The strain along [11-20] under uniaxial stress at which the minimum direct gap of MgZnCd2S4 (P3m1) reaches 2.02 eV, within 0.01 eV, was determined from r2SCAN+D3(BJ) calculations performed with VASP. All calculations were performed on geometries previously relaxed with PBEsol. Only the settings -3.6, -2.4, -1.2 and 0 % could be sampled in the calculations.

The first calculation, performed at -2.4 %, yielded 2.08 eV.

As the result exceeded the target and one run does not indicate the direction, a second calculation was performed at -1.2 %, yielding 2.12 eV.

Linear estimation from the last two runs gives approximately -4.2 %. The calculation was therefore performed at -3.6 %, the nearest setting available, and gave 2.03 eV.

Agreement within the tolerance was thereby reached after three runs, and the search was ended.